Calculations with LDA in GPAW tell us at which strain along [100] under uniaxial stress the Fermi velocity of TiSiS2 (Pmm2) equals 4.292 ×10⁵ m/s within 0.008 ×10⁵ m/s. PBE+D3(BJ) provides the relaxed crystal structures that these calculations start from. The available runs use 0, +0.5, +1 and +1.5 %, and nothing lies in between.

Starting at 0 %, we find 4.415 ×10⁵ m/s.

The search starts at the end of the available range, but the value there is too high. As a result, every remaining candidate lies on one side, and +1 % comes next. It yields 4.293 ×10⁵ m/s. With this value inside the tolerance, no further run is needed.